## How the pressure changes the change in volume per atom of Nb2WC3 (P-3m1)

In this example we search for a value of the pressure. At that value, the change in volume per atom of Nb2WC3 (P-3m1) should be -2.2 %, give or take 0.1 %. We use PBE in VASP 6.6.1 for every run. Keep in mind that only a few settings are available. They are 2.5, 5, 7.5 and 10 GPa.

We begin at 2.5 GPa. The first run gives -0.8 %.

The first run sat at one end of the range of settings, and its result came out too high. That leaves settings on one side only. The next run, at 7.5 GPa, gives -2.2 %. This value lies within the tolerance. The search ends after two runs.